Which strain along [001] under uniaxial stress gives Ga2SbAs (P-4m2) a uniaxial stress of 0.347 GPa, within 0.060 GPa? Runs with PBE in Quantum ESPRESSO settle it. Calculations can be done at -1, -0.5, +0.5 and +1 % and at no other setting.

The search starts at -0.5 %, with a result of -0.310 GPa. +0.5 % comes next, because more stretching needs more tensile stress and the value so far is too low. It gives 0.319 GPa. That result is close enough to 0.347 GPa. The search stops after two runs.